Which of 12 crystals that contain nickel has a volume per atom of 13.94 Å³, within 0.40 Å³? The volume per atom is calculated for one candidate at a time, with PBE in VASP 6.6.1. Each candidate's mean atomic mass is known beforehand, as listed below.

```
candidate    structure  mean atomic mass (u)
Sc2MnNi20C6      Fm-3m                  48.0
YFeNi4Se8        F-43m                  72.2
Cr2NiAsC          Amm2                  49.9
LaNiCu12         Fm-3c                  68.6
Nb4Mn5Ni3        P-6m2                  68.5
Al2NiCu          P-6m2                  44.1
YAl4Ni            Cmcm                  42.6
CrNiTe2            R3m                  91.5
La2Ni3Si2       P2_1/c                  72.9
Ni3PtPb4           R3m                 150.0
AlNi2Si         P4/mmm                  43.1
Ga7Ni3Pd4           R3                  77.8
```

Earlier results for crystals that contain nickel show that those with a higher mean atomic mass mostly have a larger volume per atom. This trend guided the choice of candidates. The first candidate is Cr2NiAsC. Its volume per atom is 11.27 Å³. The result is below the target. So the next candidate has a higher mean atomic mass: Nb4Mn5Ni3, at 68.5 u. It gives 13.13 Å³. From the last two results, a linear estimate gives a mean atomic mass of about 76.6 u. The next candidate is Ga7Ni3Pd4, with 77.8 u. It gives 14.14 Å³. This is the crystal that was looked for. No further crystals were checked.